Among 9 crystals that contain phosphorus, a crystal with a minimum direct gap of 2.45 eV, within 0.07 eV, is sought. Each candidate is calculated in turn with MS2 using GPAW. The volume per atom of each candidate is known from earlier calculations and is listed below.

| candidate | structure | volume per atom (Å³) |
|---|---|---|
| BP | zinc blende | 11.6 |
| GaInP2 | R3m | 23.1 |
| AlInAsP | P3m1 | 24.1 |
| Al3As2P | P3m1 | 22.1 |
| KSnP | P6_3mc | 29.3 |
| BP | R-3m | 11.6 |
| AlGaAsP | Pmm2 | 21.7 |
| AlGa2AsP2 | P3m1 | 21.4 |
| Al2GaInAs3P | Pm | 23.5 |

Earlier results for crystals that contain phosphorus show that a larger volume per atom mostly comes with a smaller minimum direct gap. This trend guides the choice of candidates.

Candidate 1 is GaInP2, and the result is 1.10 eV. With the result too low, the search turns to a smaller volume per atom. BP (zinc blende), with 11.6 Å³, gives 4.22 eV. The result is too high. The next candidate, Al3As2P, has a larger volume per atom (22.1 Å³) and gives 2.84 eV. Outcome of the screening: no match. Expected range of volume per atom, from the results and the search rule: 22.1 Å³ to 23.1 Å³. Untried candidates in that range: none. Closest computed value: 2.84 eV, for Al3As2P.